Using PBEsol in the unnamed plane-wave code, we calculate the elastic constant C13 of one candidate at a time, looking among 8 crystals that contain yttrium for one that gives 20 GPa within 3 GPa.

Earlier calculations give the formation energy for every candidate, as shown in the following table.

| candidate | structure | formation energy (eV/atom) |
|---|---|---|
| Y3AlN4 | P3m1 | -1.43 |
| YMnGa | P4/nmm | -0.32 |
| Y3Zn2Au | P4/mmm | -0.54 |
| Y2GaInO6 | R3 | -2.64 |
| YNbN2 | P6_3/mmc | -1.63 |
| YSc2N3 | P-3m1 | -1.95 |
| YGa2InO6 | P-3m1 | -2.28 |
| Y3Mg2Zn | P-3m1 | -0.16 |

For crystals that contain yttrium, earlier results suggest that a higher formation energy usually goes with a lower elastic constant C13. This helps us decide which candidate to try. Starting with YMnGa, we get an elastic constant C13 of 69 GPa. The result is above the target. Following the rule of thumb, we move to a higher formation energy and choose Y3Mg2Zn (-0.16 eV/atom), which gives 20 GPa. We are now close enough to the target of 20 GPa, and this crystal is the one we wanted.